### Mean nearest-neighbour distance of CaB6 (Pm-3m) as a function of thickness of a film with (110) faces

The objective is a mean nearest-neighbour distance of 1.848 Å for CaB6 (Pm-3m), to within 0.001 Å, by adjusting the thickness of a film with (110) faces. Each run is a PBEsol calculation in GPAW. Only the following settings can be evaluated: 5.8, 8.8, 11.7 and 14.6 Å.

At 8.8 Å, the initial run gives 1.845 Å. The result lies below the target. To establish the direction, a second run is carried out at 14.6 Å, which yields 1.850 Å. The target lies between the results at 8.8 Å and 14.6 Å, so the next run is made at 11.7 Å, between the two. It gives 1.847 Å. This meets the tolerance, and the search is complete after three runs.